We want the strain along [0001] under uniaxial stress at which Si9Ge5 (R3m) has a minimum direct gap of 0.81 eV. A deviation of up to 0.01 eV is acceptable. The calculations use revTPSS in VASP. Before these calculations, all structures had been relaxed with PBE. Only the settings -1.5, -0.75, 0, +0.75 and +1.5 % are available for the calculations.

At 0 %, the calculation gives 0.90 eV. We are above the target. To find the direction, we make a second run at -0.75 %. It yields 0.88 eV. The value moved toward the target without reaching it. So we go further, to -1.5 %. The result is 0.81 eV. The result agrees with the target 0.81 eV within the tolerance. We stop after three runs.